At which pressure does the lattice parameter a of GaInSe2 (R3m) reach 3.76 Å, within 0.01 Å? This is determined here through r2SCAN+D3(BJ) calculations in VASP. Only the settings 0, 2, 4 and 6 GPa are accessible to the calculations.

At 0 GPa, the initial calculation yields 3.88 Å. At this stage the result is too high. It is known that pressure usually shortens the lattice parameters. The search therefore moves to 2 GPa, where the value is 3.83 Å. The straight line through the previous two results meets the target at about 4.8 GPa. Taking the nearest available setting, 4 GPa, the value obtained is 3.79 Å. From the last two runs, a linear estimate puts the target at approximately 5.5 GPa. The nearest setting that can be used is 6 GPa, which gives 3.76 Å. With this result inside the tolerance, the search stops.